**The band gap of crystals of space group Cm that contain selenium: picking a crystal that meets a target**

The task: among 12 crystals of space group Cm that contain selenium, find one with a band gap of 3.2 eV, give or take 0.1 eV. Each candidate is calculated separately with r2SCAN, using the unnamed plane-wave code.

Earlier calculations give the formation energy for each candidate, as listed here.

```
candidate      formation energy (eV/atom)
Zn2AlAgSeS3                       −0.9066
Cu2HgSnTeSeS2                     −0.3063
ZnHg3Se4                          −0.3807
Cd3Te2Se                          −0.6166
ZnHgSe2                           −0.5253
ZnCu2SiSeS3                       −0.6368
Zn2AlAgSe3S                       −0.8227
CaInAgSe3                         −1.0002
CaMg3Se4                          −1.5819
Sc2Ge2Te4Se                       −0.8333
InCoAgSe3                         −0.4363
ZnBe2CdSe4                        −0.8248
```

This trend holds for crystals of space group Cm that contain selenium in earlier results: a higher formation energy mostly comes with a smaller band gap. It helps us decide which candidate to try. We start with ZnHg3Se4, which gives 0.0 eV. This is too low, so a crystal with a lower formation energy is chosen next: CaMg3Se4, with a formation energy of −1.5819 eV/atom. It gives 3.2 eV. That matches the target of 3.2 eV, so the search ends with this crystal.